## Finding the biaxial strain in the (001) plane that gives Al2In3As5 (Cm) a target band gap

For Al2In3As5 (Cm) we ask which biaxial strain in the (001) plane gives a band gap of 0.879 eV within 0.007 eV. The answer comes from a series of r2SCAN calculations carried out in GPAW. Our choice is restricted to -1.5, -0.75, 0, +0.75 and +1.5 %, because these are the only settings at which a run can be done.

The first run, at -1.5 %, gives 0.976 eV.
The first run used a setting at one end of the range, and its value came out too high. That leaves only settings on one side, so the next run uses 0 %, which gives 0.933 eV.
The linear estimate from the two latest results is about +1.88 %. The closest setting to that is +1.5 %, which gives 0.866 eV.
Since the results at 0 % and +1.5 % are on opposite sides of the target, the next run is at +0.75 %, in between. It gives 0.902 eV.
Neither +0.75 % nor +1.5 % comes within the tolerance, although the target of 0.879 eV lies between their results. The closest is +1.5 %, with 0.866 eV. A straight line between the two results reaches 0.879 eV at about +1.23 %.